**Search over biaxial strain in the (0001) plane for a given band gap of In2SeS (P-3m1)**

This section determines, by PBE+D2 calculations in Quantum ESPRESSO 7.5, the biaxial strain in the (0001) plane that brings the band gap of In2SeS (P-3m1) to 0.83 eV with a tolerance of 0.04 eV. Note on method: the structures were relaxed with PBE+D3(BJ) ahead of, and independently of, the calculations reported here. Calculations can be run only at the following settings: -4.5, -3, -1.5 and 0 %.

Run one is made at 0 % and gives 0.55 eV.

The first run was made at one end of the range of settings, and its value came out too low. Only settings on one side of it therefore remain, so −1.5 % was run next, giving 0.81 eV. That lies within tolerance of the target of 0.83 eV, and the search stops after two runs.